We want to find the biaxial strain in the (001) plane that brings the mean nearest-neighbour distance of ZnIn2Se4 (I-4) to 2.540 Å, with a tolerance of 0.001 Å, using PBEsol calculations in SIESTA. Only the settings -2, -1, 0, +1 and +2 % are open to calculation, so the search proceeds over this list alone.

Starting at 0 %, we find 2.536 Å. So far the value is too low. Since stretching a crystal usually moves its atoms apart, the next setting should lie on the side that corrects this, and we therefore try +2 %, which gives 2.545 Å.

A linear estimate from the last two points puts the target at roughly +0.9 %, so the next run is at +1 %, the nearest setting we can use. It yields 2.540 Å. That settles it: +1 % gives 2.540 Å, which meets the target of 2.540 Å after three runs.

To close the exercise, the table below summarizes each run in the sequence in which it was made.

\begin{tabular}{lr}
\hline
strain (\%) & mean nearest-neighbour distance (Å) \\
\hline
0 & 2.536 \\
2 & 2.545 \\
1 & 2.540 \\
\hline
\end{tabular}